# Finding the right pressure for a chosen lattice parameter c in YTiO3 (P3m1)

For YTiO3 (P3m1), the aim is a lattice parameter c of 5.500 Å, within 0.020 Å. The question is what pressure gets there, and PET-OMat-S calculations in UPET 0.3.1 answer it. The search is confined to 0, 5, 10 and 20 GPa, as these are the only settings at which runs can be made.

The first run, at 0 GPa, gives 5.760 Å.

It is well established that pressure usually shortens the lattice parameters. Given that the current value is too high, 5 GPa is the natural next choice, and it yields 5.597 Å.

A linear estimate puts the target at about 8.0 GPa. With 10 GPa as the closest available setting, the calculation returns 5.490 Å.

That meets the target within the tolerance, so no further runs are needed.